### Control of density in GaBP2 (P3m1) by biaxial strain in the (11-20) plane

The aim is to find the biaxial strain in the (11-20) plane that brings the density of GaBP2 (P3m1) to 3.84 g/cm³ with a tolerance of 0.01 g/cm³. Calculations are carried out at the r2SCAN level in VASP. The search is restricted to the discrete settings -1.6, -0.8, 0, +0.8 and +1.6 %.

An initial run at +0.8 % yields 3.70 g/cm³.

The result to date is too low. It is established that stretching a crystal usually lowers its density, so the search continues with 0 %, for which a value of 3.75 g/cm³ is obtained.

From a linear estimate through the last two points, the target should lie at roughly -1.44 %. At -1.6 %, the closest available setting, we obtain 3.84 g/cm³.

The target is reproduced within the tolerance, and the search terminates at this point.